Among 9 crystals of four elements, we looked for one with a band gap of 2.18 eV, within 0.06 eV. The band gap was calculated with PBE+D3(BJ) in SIESTA 5.4.2, candidate by candidate.

Earlier calculations gave the volume per atom of each candidate. The table lists them.

```
candidate          volume per atom (Å³)
In4Sb2AsP (I-4)                  31.273
Mg2SnH2O5 (Imm2)                 14.069
AlGa3As2P2 (Cm)                  21.801
AlIn3SbAs3 (P3m1)                28.857
Ga3In3Sb4As2 (Cm)                30.077
Ba3ZnP2S (P4/mmm)                32.614
Cs4Ag3AuO4 (Fmm2)                26.992
Al3SbAsP (Cm)                    24.090
Mg2Zn2Te3Se (Pm)                 28.874
```

The choice followed earlier results for crystals of four elements. In these, the band gap was mostly smaller where the volume per atom was larger.

The search began with Ba3ZnP2S, which gave 0.43 eV.

This was too low. We picked AlGa3As2P2, with a smaller volume per atom of 21.801 Å³. The result was 1.22 eV.

The value fell short, so we moved to a smaller volume per atom. Mg2SnH2O5, at 14.069 Å³, gave 2.22 eV.

This was the crystal we were looking for. The search stopped.